Which of 12 crystals of space group P6_3/mmc reaches an elastic constant C13 of 54.3 GPa, within 3.0 GPa? We answer this with SevenNet-0 in SevenNet 0.13.0, calculating one candidate at a time. From earlier calculations, the volume per atom of every candidate is known:

\begin{tabular}{lr}
\hline
candidate & volume per atom (Å³) \\
\hline
AlAuSe2 & 24.03 \\
Na2Se & 23.45 \\
AlInS3 & 21.24 \\
Cu2AuSn3 & 20.65 \\
GaBiO3 & 13.85 \\
Zr2GaC & 17.40 \\
Zn3Al & 15.68 \\
Zr2TlC & 18.95 \\
Zr2InC & 18.58 \\
ScZn4InO7 & 12.84 \\
Zr2AlC & 17.59 \\
InCuSe2 & 27.21 \\
\hline
\end{tabular}

Earlier results for crystals of space group P6_3/mmc show that those with a larger volume per atom mostly have a lower elastic constant C13. This guides the choice among the candidates.

First, we calculate InCuSe2 and obtain 33.7 GPa.

Too low, so we choose Na2Se, whose volume per atom is smaller at 23.45 Å³. Its result is 13.9 GPa.

Contrary to the rule of thumb, Na2Se moves the result away from the target, so the volume per atom does not tell the whole story. Since the value is too low, we move to a smaller volume per atom and calculate Zr2InC (18.58 Å³), which yields 95.1 GPa.

The last two results, joined by a straight line, point to a volume per atom of about 21.03 Å³. Of the candidates left, AlInS3 lies closest with 21.24 Å³. It gives 54.6 GPa.

The result falls within the tolerance of the target, so this crystal is the one sought, found after four runs.